**Selecting from crystals of space group R3m that contain carbon by maximum zone-centre phonon frequency without LO shift**

Using PBEsol in the unnamed code, candidates from 11 crystals of space group R3m that contain carbon are calculated one after another to find a maximum zone-centre phonon frequency without LO shift of 769.6 cm⁻¹, within 9.0 cm⁻¹. Known in advance, the mean atomic mass of the candidates is shown below.

```
candidate  mean atomic mass (u)
WSiC2                        59
TiNbC                        51
GePb2C                      125
TaVMoC2                      70
Si3C                         24
Zr3CN                        60
GeC                          42
TaMoCN                       76
MoSiC2                       37
Si2C3                        18
TaGeC2                       69
```

Among crystals of space group R3m that contain carbon, a higher mean atomic mass has mostly gone with a lower maximum zone-centre phonon frequency without LO shift in earlier results. The choice of candidates follows this trend.

A first calculation, for TaGeC2, yields a maximum zone-centre phonon frequency without LO shift of 630.5 cm⁻¹.

With the result too low, GeC is chosen for its lower mean atomic mass of 42 u. It yields 771.3 cm⁻¹.

Thus the crystal being looked for is found after two runs.